Which of 11 crystals of space group C2 has a minimum direct gap of 2.125 eV, within 0.100 eV? Candidates are calculated one after another with r2SCAN+rVV10 in VASP. Relaxation of the crystal structures had been carried out with PBEsol in advance.

The mean atomic mass, already known for each candidate, is listed below.

```json
[
  {"candidate": "AuAsP2Se7", "mean atomic mass (u)": 80.60},
  {"candidate": "Si3SnO8", "mean atomic mass (u)": 27.58},
  {"candidate": "SnC3O8", "mean atomic mass (u)": 23.56},
  {"candidate": "AuAsP2S7", "mean atomic mass (u)": 50.75},
  {"candidate": "Si2GePbO8", "mean atomic mass (u)": 38.67},
  {"candidate": "Ge3SnO8", "mean atomic mass (u)": 38.72},
  {"candidate": "AuAsP2O7", "mean atomic mass (u)": 40.53},
  {"candidate": "BaTi2O5", "mean atomic mass (u)": 39.13},
  {"candidate": "Si2GeSnO8", "mean atomic mass (u)": 31.29},
  {"candidate": "Zr2HfO6", "mean atomic mass (u)": 50.77},
  {"candidate": "Hf3Ge3N8", "mean atomic mass (u)": 61.82}
]
```

Among crystals of space group C2, a higher mean atomic mass has mostly been found together with a smaller minimum direct gap in earlier calculations, and the search is guided accordingly.

The first candidate is AuAsP2Se7, with a minimum direct gap of 0.890 eV.

Too low. A lower mean atomic mass is chosen next, that of Hf3Ge3N8 (61.82 u), which yields 2.131 eV.

The search among the crystals ends here, since this one fulfils the condition.